Finding the right share of Co replaced by Ni for a chosen volume per atom in GdCo5 (P6/mmm)

Calculations with PET-OMat-S, run in UPET, are used here to find the share of Co replaced by Ni that brings the volume per atom of GdCo5 (P6/mmm) to 13.62 Å³ within 0.01 Å³. Not every setting is open to calculation. Runs can be carried out at 0, 40, 60, 80 and 100 % only.

The first run, at 80 %, gives 13.71 Å³. Too high, then. To learn which way the value moves, a second calculation at 100 % follows, and it yields 13.63 Å³. With that, the target of 13.62 Å³ is met within the tolerance after two runs.